This search runs through 17 crystals that contain arsenic, one GFN1-xTB calculation in tblite at a time, until a density of 4.449 g/cm³, within 0.060 g/cm³, turns up.

The search can draw on the mean atomic mass, known for all candidates and listed below.

| candidate | structure | mean atomic mass (u) |
|---|---|---|
| GaAs | Pa-3 | 72.32 |
| GaAlAs2 | Cm | 61.64 |
| Al3Ga5As8 | Cm | 64.31 |
| AlGa2In2AsP4 | Cm | 59.49 |
| Ga2In2AsP3 | Cm | 67.12 |
| In8As7P | Pm | 92.12 |
| In8As5P3 | P2 | 86.63 |
| Al3In2As3P2 | Imm2 | 59.73 |
| Ga5BAs6 | Pmm2 | 67.41 |
| In4SbAs2P | R3m | 95.23 |
| In5SbAs3P | Cm | 95.16 |
| Al7As5P2 | R3m | 44.67 |
| In7Sb2As4P | R3m | 98.42 |
| Ga3AlAs4 | I-42m | 66.98 |
| Ga5As2P3 | I-4m2 | 59.14 |
| AlAs | zinc blende | 50.95 |
| Al3InSbAsP2 | Pmm2 | 56.80 |

Among crystals that contain arsenic, a higher mean atomic mass mostly goes with a higher density, according to earlier results. The search uses this to pick its next candidate. Al3Ga5As8 goes first, with a density of 4.621 g/cm³. That is too high, so we pick a crystal with a lower mean atomic mass: Al3In2As3P2, with 59.73 u. It gives 4.273 g/cm³. On a straight line, the target sits at a mean atomic mass around 62.05 u. We pick GaAlAs2, whose mean atomic mass of 61.64 u comes closest, and obtain 4.489 g/cm³. With that, the search finds its crystal and ends.